The aim is to find the strain along [1-100] under uniaxial stress at which SiGe (wurtzite) has a density of 3.760 g/cm³, to within 0.005 g/cm³. Calculations use PW91 in VASP. Calculations can be done at -2, -1, 0, +1 and +2 % only.

The first run, at 0 %, gives 3.784 g/cm³. The value so far is too high. Since stretching a crystal usually lowers its density, the next setting is +1 %. It gives 3.759 g/cm³. This value is within the tolerance of the target. The search took two runs in total. An interpolation between runs puts the exact value of 3.760 g/cm³ at about +0.96 %.